**Finding the pressure at which BaCaZr2O6 (P4/mmm) reaches a target mean nearest-neighbour distance**

For BaCaZr2O6 (P4/mmm), the pressure giving a mean nearest-neighbour distance of 2.19 Å within 0.01 Å is located with PET-OMat-S calculations in UPET 0.3.1. Calculations are available only at 0, 3, 6 and 12 GPa.

The first run, at 0 GPa, gives 2.25 Å. The value so far is too high. Since pressure usually brings the atoms closer together, the next setting is 6 GPa, which gives 2.22 Å. A straight line through the last two runs reaches the target at about 12.0 GPa. The nearest available setting, 12 GPa, gives 2.20 Å. The result matches the target of 2.19 Å within tolerance, and no further runs are needed.

All runs described above are listed below in the order in which they were performed.

| pressure (GPa) | mean nearest-neighbour distance (Å) |
|---|---|
| 0 | 2.25 |
| 6 | 2.22 |
| 12 | 2.20 |